### Searching among films with (001) faces that contain oxygen for a crystal with a prescribed electron affinity

We search 12 films with (001) faces that contain oxygen for a crystal with an electron affinity of 3.24 eV, accepting deviations up to 0.10 eV. Each candidate is calculated separately with PBE in GPAW 26.7.0. The starting point is the band gap of the candidates, taken from earlier calculations and given in the following table.

```
candidate    crystal structure                    film  band gap (eV)
SnSiO4(001)               P2_1                   9.4 Å            2.5
TiO2(001)                 C2/m                  12.7 Å            2.5
HfO2(001)               rutile                  11.3 Å            3.5
SiGeO4(001)               P2/c                   4.7 Å            3.6
CaWO4(001)              I4_1/a                   5.8 Å            4.2
YVO4(001)               I4_1/a                  11.3 Å            2.6
SrMoO4(001)             I4_1/a                  12.2 Å            3.6
MgO(001)             rock salt                   8.5 Å            3.5
ZrSiO4(001)             I4_1/a                  10.6 Å            4.0
ZnSnO3(001)               C2/m                  18.0 Å            1.3
SrCuO2(001)               Cmcm                   8.0 Å            0.6
Ge3SO5(001)                  –  11 Å, S at the surface            1.6
```

Among films with (001) faces that contain oxygen, a larger band gap has in earlier results mostly gone together with a smaller electron affinity. The search uses this to decide which candidate to try.

As the first candidate we take SnSiO4(001). Its electron affinity comes out at 5.43 eV. This is too high, so the next candidate should have a larger band gap. We choose CaWO4(001), whose band gap is 4.2 eV, and obtain 3.29 eV. That agrees with the target of 3.24 eV closely enough, so this is the crystal in question, and the search stops.